## Locating a target basal-plane phonon-limited hole mobility at 300 K among crystals that contain zinc

Which of 13 crystals that contain zinc has a basal-plane phonon-limited hole mobility at 300 K of 80.57 cm²/(V s), within 7.00 cm²/(V s)? The basal-plane phonon-limited hole mobility at 300 K is calculated with PBEsol in Quantum ESPRESSO 7.5 for one candidate at a time. For the mobility, the bands were fitted to HSE06 in VASP, and the electron–phonon couplings come from a GGA in Quantum ESPRESSO. The effective hole mass of every candidate is known from previous calculations and is collected in the following table.

```
candidate,structure,hole mass (mₑ)
ZnBeS2,P3m1,0.5
ZnCdSeS,R3m,0.2
ZnSe,wurtzite,0.3
ZnSiN2,P3m1,0.6
ZnCdSe2,P-4m2,0.2
CdZnS2,P-4m2,0.3
Zn2TeS,P-4m2,0.2
Ca2ZnN2,I4/mmm,0.8
Zn2SeS,P3m1,0.3
ZnSiN2,R3m,0.6
ZnS,wurtzite,0.4
CdZnS2,R3m,0.3
ZnBeTeSe,P3m1,0.3
```

The choice of candidates rests on earlier results for crystals that contain zinc: in these, a larger effective hole mass usually comes with a lower basal-plane phonon-limited hole mobility at 300 K.

The search starts with ZnSiN2 (R3m), which gives 70.45 cm²/(V s). The result is too low. The next candidate therefore has a smaller effective hole mass: ZnBeS2, at 0.5 mₑ, which gives 60.47 cm²/(V s). The value for ZnBeS2 departs from the target, which the rule of thumb did not predict. The effective hole mass is thus not all that counts, and the search proceeds. To raise the value, a crystal with a smaller effective hole mass is needed. ZnS, with 0.4 mₑ, gives 46.13 cm²/(V s). Against the rule of thumb, ZnS moved the value away from the target. The effective hole mass alone does not decide the result, and the search continues. Since the value is too low, CdZnS2 (P-4m2) is chosen next for its smaller effective hole mass of 0.3 mₑ. It yields 46.13 cm²/(V s). The value falls short of the target, so the search moves to a smaller effective hole mass, taking ZnCdSe2 (0.2 mₑ). Its result is 77.65 cm²/(V s). With this result the search is complete after five runs, and this crystal is the one sought.